### Finding a crystal with the right formation energy among crystals that contain strontium

Which of these 15 crystals that contain strontium has a formation energy of -2.86 eV/atom, give or take 0.10 eV/atom? We go through them one by one, computing the formation energy with r2SCAN in VASP. Here is the volume per atom for each candidate, taken from earlier calculations:

```
candidate,structure,volume per atom (Å³)
SrIn2Si2,I4/mmm,24.46
SrGa2H2,P-3m1,15.69
SrMgTe2,R-3m,31.71
SrCaNb2O6,Fm-3m,12.97
Sr2MnO4,I4/mmm,12.82
SrSb2O6,P-31m,14.55
Ba3SrNi4O8,Imm2,15.27
SrMnPb2,I4/mmm,30.50
Sr6HfO8,Fm-3m,17.39
BaSrHf2O6,I-42m,14.03
BaSrO4,Pmmn,15.28
Sr2NF,R-3m,18.90
SrPtS2O,Cmcm,19.79
SrW2O6,P-31m,14.32
SrGeS3,cubic perovskite,21.90
```

Among earlier results for crystals that contain strontium, those with a larger volume per atom mostly have a higher formation energy, so that is what guides the choice here.

The first candidate is SrMnPb2, with a formation energy of -0.27 eV/atom. We're above the target, so we pick SrGa2H2, whose volume per atom of 15.69 Å³ is smaller. That gives -0.52 eV/atom. The value lies above the target. A crystal with a smaller volume per atom should help, so Sr2MnO4 (12.82 Å³) is next, giving -2.81 eV/atom. So this is the crystal we were looking for.